**Screening crystals that contain cadmium for a chosen minimum direct gap**

I looked for a crystal among 8 crystals that contain cadmium whose minimum direct gap is 1.734 eV to within 0.040 eV, computing one at a time with AM05 in Elk. All structures had been relaxed with r2SCAN before these runs. Candidates and their known mean atomic mass:

| candidate | structure | mean atomic mass (u) |
|---|---|---|
| CdPbSeS | Pmm2 | 107.7 |
| MgCdSeS | Pmm2 | 61.9 |
| CdS | wurtzite | 72.2 |
| ZnCdSeS | Pmm2 | 72.2 |
| CdH2 | rutile | 38.1 |
| CdSe | wurtzite | 95.7 |
| CdSe | zinc blende | 95.7 |
| CdTe | zinc blende | 120.0 |

For crystals that contain cadmium, previous calculations show mean atomic mass and minimum direct gap mostly moving in opposite directions: a higher mean atomic mass, a smaller minimum direct gap. The choice follows from that.

I started with MgCdSeS. Its minimum direct gap comes out as 1.641 eV.

Fell short. Next, CdH2, whose mean atomic mass is lower at 38.1 u, gives 1.725 eV.

That is the one, so no further candidates need to be checked.